The aim is to find, among 12 crystals that contain silicon, a crystal whose effective electron mass is within 0.030 mₑ of 0.252 mₑ. Each candidate is calculated in turn with r2SCAN in VASP. All crystal structures were relaxed beforehand with LDA. Values of band gap for all candidates, taken from earlier calculations, are as follows.

| candidate | band gap (eV) |
|---|---|
| CaMgSi2O6 (C2/c) | 6.13 |
| Al2Cd3SiO8 (Cm) | 1.51 |
| MgZnSi2O6 (R3) | 5.67 |
| Sc2Cd3SiO8 (Cm) | 1.62 |
| Si2N2O (Cmc2_1) | 5.69 |
| Zn2SiGeP4 (I-4) | 1.31 |
| ZrHf2Si2SnO12 (C2) | 4.49 |
| SiGe (R-3m) | 0.66 |
| Hf4TiSi2SnO16 (P-4m2) | 4.49 |
| SiTe2O6 (P2_1/c) | 3.97 |
| Si3Ge3N8 (R3) | 3.79 |
| In2Cd3SiO8 (Cm) | 0.60 |

The choice uses the trend found earlier for crystals that contain silicon: a larger band gap mostly comes with a larger effective electron mass.

The search begins with Zn2SiGeP4, with an effective electron mass of 0.476 mₑ.

The value exceeds the target, so In2Cd3SiO8, with a smaller band gap of 0.60 eV, comes next and gives 0.177 mₑ.

Linearly, the last two results point to a band gap of about 0.78 eV. Among the remaining candidates, SiGe (0.66 eV) is closest. It gives 0.235 mₑ.

This result is within tolerance of the target, so this is the crystal sought.